## Screening crystals that contain aluminium for a given elastic constant C33

Among 11 crystals that contain aluminium, one with an elastic constant C33 of 305.2 GPa, within 8.0 GPa, is sought. Candidates are calculated one at a time with MACE-MPA-0 in MACE.

From earlier calculations, the mean nearest-neighbour distance of every candidate is already known.

| candidate | structure | mean nearest-neighbour distance (Å) |
|---|---|---|
| Al2Ga3As2N3 | R3m | 2.084 |
| AlInCu2S4 | P-3m1 | 2.230 |
| Sc2AlBiO6 | R-3 | 2.021 |
| AlInO3 | R3m | 1.954 |
| AlGa2InSb4 | P3m1 | 2.704 |
| Al2In3P5 | R3m | 2.471 |
| Al2CuB6 | R-3m | 1.934 |
| TaAlN2 | P3m1 | 1.932 |
| AlIn4As5 | R3m | 2.613 |
| La2Al8Ru | P4/mmm | 2.865 |
| AlCo2Ag | P-6m2 | 2.529 |

For crystals that contain aluminium, earlier results show that the elastic constant C33 is mostly lower when the mean nearest-neighbour distance is larger, so the next candidate is chosen with that in mind.

Calculated first, AlCo2Ag gives an elastic constant C33 of 230.6 GPa.

The result is too low. Next is AlInCu2S4, whose mean nearest-neighbour distance is smaller at 2.230 Å, and it gives 223.9 GPa.

Contrary to the rule of thumb, AlInCu2S4 lands further from the target. Mean nearest-neighbour distance alone does not decide the outcome, and the search continues. Since the value is too low, TaAlN2 follows, with its smaller mean nearest-neighbour distance of 1.932 Å. The result is 308.9 GPa.

This crystal is the one that was looked for, so the search ends here.